**Finding the biaxial strain in the (0001) plane that gives Ti4CN3 (R-3m) a target mean nearest-neighbour distance**

We search for the biaxial strain in the (0001) plane at which the mean nearest-neighbour distance of Ti4CN3 (R-3m) reaches 2.080 Å within 0.002 Å, computing each run with PET-OMAD-S in UPET. Runs are possible only at -4.5, -3, -1.5 and 0 %, and the search therefore stays within this set.

The first run, at −1.5 %, gives 2.091 Å. The current value is too high. Since stretching a crystal usually moves its atoms apart, the search moves to −4.5 %, which gives 2.068 Å. A linear estimate from the last two runs places the target near −2.9 %. We run at −3 %, the closest setting available, and obtain 2.079 Å. That meets the tolerance, so no further run is needed.